The question is which of 11 crystals of two elements has a volume per atom of 18.18 Å³, within 0.80 Å³. The volume per atom is calculated with PBE in the unnamed plane-wave code, one candidate at a time.

The search can draw on the mean atomic mass, which is known for every candidate:

\begin{tabular}{lrr}
\hline
candidate & structure & mean atomic mass (u) \\
\hline
PdRe2 & fluorite & 159.6 \\
Be2F & P-42\_1m & 12.3 \\
Ga2P3 & P-3m1 & 46.5 \\
Si3N4 & Fd-3m & 20.0 \\
Be2Cd & P6/mmm & 43.5 \\
Zr7O16 & P1 & 38.9 \\
SiGe3 & P3m1 & 61.5 \\
AsTe2 & R-3m & 110.0 \\
BaBe & Fmmm & 73.2 \\
W4S & P6/mmm & 153.5 \\
KTi & CsCl type & 43.5 \\
\hline
\end{tabular}

Within crystals of two elements, those with a higher mean atomic mass have mostly shown a larger volume per atom in earlier results, and the selection follows this rule.

Calculation starts with SiGe3, whose volume per atom comes out at 22.86 Å³.

The next candidate, Zr7O16, has a lower mean atomic mass of 38.9 u, chosen because the last result was too high. Its result is 12.76 Å³.

The last two results, taken along a straight line, suggest a mean atomic mass of roughly 51.0 u. Among the candidates left, Ga2P3 with 46.5 u is the closest match and gives 18.39 Å³.

This is the crystal sought, and the search ends.